Determination of the pressure at which Si5GeN8 (R-3m) attains a prescribed density

This problem asks for the pressure that brings the density of Si5GeN8 (R-3m) to 4.56 g/cm³, within 0.01 g/cm³. Each run is a PBEsol calculation in GPAW 26.7.0. A run may be performed at each of the settings 0, 3, 6, 9 and 12 GPa, but at no other setting.

Starting at 9 GPa, the calculation gives 4.59 g/cm³.

The current value is too high. It is known that pressure raises the density, so the search continues with 6 GPa, which yields 4.55 g/cm³.

This result is acceptable within the tolerance, which ends the search.